Ga2AsN (P-4m2): share of Ga replaced by In needed for a given density

At which share of Ga replaced by In does Ga2AsN (P-4m2) have a density of 5.8 g/cm³? Tolerance 0.1 g/cm³. Runs use PBEsol in VASP 6.6.1. The available settings are 0, 25, 50, 75 and 100 %. Nothing in between can be run.

At 50 % the value is 6.1 g/cm³. Value too high so far. Direction unknown, so tried 100 %. Got 6.3 g/cm³.

Wrong way. Tried the other side, at 25 %: 6.0 g/cm³. Right direction, not far enough. Next: 0 %. It gives 5.8 g/cm³. This meets the target of 5.8 g/cm³. Done after four runs.

Here are the runs in the order they were done.

```json
[
  {"share replaced (%)": 50, "density (g/cm³)": 6.1},
  {"share replaced (%)": 100, "density (g/cm³)": 6.3},
  {"share replaced (%)": 25, "density (g/cm³)": 6.0},
  {"share replaced (%)": 0, "density (g/cm³)": 5.8}
]
```